**Which of the crystals that contain aluminium has the wanted mean nearest-neighbour distance?**

This example searches 11 crystals that contain aluminium for a mean nearest-neighbour distance of 2.58 Å, within 0.04 Å. Using VASP with LAK, we calculate the candidates one by one.

We start from the mean atomic mass, which is known for all candidates. It is listed here:

| candidate | structure | mean atomic mass (u) |
|---|---|---|
| Al3BN4 | P-43m | 18.5 |
| Al4Ru3Os | Im-3m | 75.2 |
| AlRu | CsCl type | 64.0 |
| LiAlSe2 | R3m | 48.0 |
| AlP | zinc blende | 29.0 |
| VAl3 | I4/mmm | 33.0 |
| Al5As4P | I-4m2 | 46.6 |
| AlGa2B3N6 | P31m | 23.6 |
| TiAlMo | half-Heusler | 56.9 |
| CaAl2Ge2 | P-3m1 | 47.9 |
| AlGaIn2AsP3 | Amm2 | 61.8 |

Earlier results for crystals that contain aluminium show that those with a higher mean atomic mass mostly have a larger mean nearest-neighbour distance, and this guides the choice of candidates.

For the first candidate, AlGa2B3N6, the mean nearest-neighbour distance is 1.66 Å. As the value falls short of the target, a crystal with a higher mean atomic mass is chosen next. This is Al4Ru3Os, at 75.2 u, and the result is 2.61 Å. Al4Ru3Os meets the target with 2.61 Å. The search took two runs.